## Finding the pressure that gives RuO4 (C2/c) a desired density

The aim here is to find the pressure at which RuO4 (C2/c) has a density of 3.720 g/cm³ to within 0.030 g/cm³. We address this with PET-OMat-S+D3(BJ) in UPET. Runs are available at 0, 1, 2 and 3 GPa and at no other settings.

At 0 GPa, the starting point, the result is 3.501 g/cm³. The value so far is too low. Since pressure raises the density, the next run moved to 2 GPa, which gave 3.895 g/cm³. Following a straight line through the two most recent runs, we expect the target around 1.1 GPa. At 1 GPa, the nearest available setting, we obtain 3.731 g/cm³. The result falls within the tolerance, so this setting is the one we keep.